## Selecting from crystals that contain carbon a crystal of given isotopically pure lattice thermal conductivity at 300 K

Calculations with UPET, using PET-OMat-S, are performed candidate by candidate in order to find which of 10 crystals that contain carbon has an isotopically pure lattice thermal conductivity at 300 K of 362.06 W/(m K), within 10.00 W/(m K). Previous calculations provide the Debye temperature for all of the candidates. These values are given below.

```
candidate  structure  elastic Debye temperature (K)
Si3C5          P-43m                           1240
RbAlC2O6         R-3                            479
SiC         wurtzite                           1146
SiC           P6_3mc                           1143
TiSiC2           R3m                            648
SiC3           P-4m2                           1399
KAlC2O6          R-3                            550
Al2CO           R-3m                            907
Al2CO          P-4m2                            856
CsAlC2O6         R-3                            411
```

Earlier results for crystals that contain carbon show that those with a higher Debye temperature mostly have a higher isotopically pure lattice thermal conductivity at 300 K, and this guides the choice of candidate.

The first candidate is TiSiC2, whose isotopically pure lattice thermal conductivity at 300 K comes out at 93.31 W/(m K).

To raise the result, a candidate with a higher Debye temperature is needed, and SiC (wurtzite) (1146 K) is calculated next, giving 449.08 W/(m K).

A straight line through the last two results puts the target at a Debye temperature of about 1024 K. Of the remaining candidates, Al2CO (R-3m) comes nearest (907 K), and it gives 11.75 W/(m K).

The two most recent results, taken as lying on a straight line, indicate a Debye temperature of approximately 1098 K. SiC (P6_3mc), with 1143 K, is closest to this and yields 361.70 W/(m K).

This is the crystal that was looked for, and no further candidates need be examined.